**Films that contain cadmium: identification of a crystal with a specified work function**

Task: among 15 films that contain cadmium, find one with a work function of 3.880 eV ± 0.080 eV. Candidates are calculated one by one with LDA in VASP.

The mean nearest-neighbour distance of each candidate, taken from earlier calculations, is listed below.

| candidate | crystal structure | film | mean nearest-neighbour distance (Å) |
|---|---|---|---|
| Li3Zn5Cd2(001) | – | 7 Å, Cd at the surface | 2.593 |
| Cd3CuO4(110) | – | 14 Å, Cu at the surface | 2.051 |
| Ba2SrMg3Sc3Cd3(110) | – | 8 Å, Ba at the surface | 3.029 |
| SrMgScCd(110) | – | 8 Å, Sr at the surface | 3.010 |
| SrLa2Mg3Sc3Cd3(110) | – | 8 Å, La at the surface | 3.032 |
| Mg3Cd(111) | Cu3Au type | 10.0 Å | 3.052 |
| Mg5Al6Cd4(11-20) | – | 7 Å, Cd at the surface | 2.868 |
| Cd2SeS(110) | P4/mmm | 8.2 Å | 2.675 |
| Mg3Cd3Sn2(0001) | – | 10 Å, Cd at the surface | 3.066 |
| Cd2Pb3S5(001) | – | 15 Å, Cd at the surface | 2.732 |
| Mg9CdBi2(111) | – | 8 Å, Bi at the surface | 3.052 |
| LaDyZnCd(110) | F-43m | 5.2 Å | 2.955 |
| Mg9CdHg2(111) | – | 8 Å, Hg at the surface | 3.020 |
| InCdAg(110) | Fmmm | 4.7 Å | 2.775 |
| CdNiPt2(010) | C2/m | 8.3 Å | 2.562 |

Previous results show that, for films that contain cadmium, the mean nearest-neighbour distances and work functions mostly move in opposite directions: a larger mean nearest-neighbour distance goes with a smaller work function. The choice was made accordingly. InCdAg(110) is calculated first: 4.314 eV. Since the result is too high, LaDyZnCd(110) follows, its mean nearest-neighbour distance being larger at 2.955 Å. It gives 3.376 eV. The target corresponds, by a straight line through the two latest results, to a mean nearest-neighbour distance of about 2.858 Å. Mg5Al6Cd4(11-20) is closest at 2.868 Å. It gives 3.913 eV. This matches the target within the tolerance, and the search ends with this crystal.